Which of the 9 crystals that contain germanium has a band gap within 0.060 eV of 1.508 eV? I calculated the candidates in turn with PBE, using GPAW 26.7.0.

The candidates and their known mean atomic masses are as follows.

| candidate | structure | mean atomic mass (u) |
|---|---|---|
| Si3Ge4Pb | Amm2 | 72.7 |
| Cs2CdFeGe6N6 | Fm-3m | 59.6 |
| Ti3V3Si2Ge | P-62m | 47.2 |
| Cd3Ge3B2C2 | P-6m2 | 60.1 |
| SiGeSnN4 | P2_1/m | 39.4 |
| HfSi4GeN8 | F-43m | 34.0 |
| GeSiC2 | P-4m2 | 31.2 |
| TiMoSi2Ge2 | C2 | 57.5 |
| HfGe3O8 | C2/m | 43.7 |

For crystals that contain germanium, previous results indicate that the mean atomic mass and the band gap tend to move in opposite directions: where the mean atomic mass is higher, the band gap is mostly smaller. This informs the order of candidates.

Starting with Cd3Ge3B2C2, the result is 0.000 eV. That is too low, so the next candidate should have a lower mean atomic mass: SiGeSnN4, at 39.4 u. It gave 1.536 eV. This crystal is therefore the one that was sought.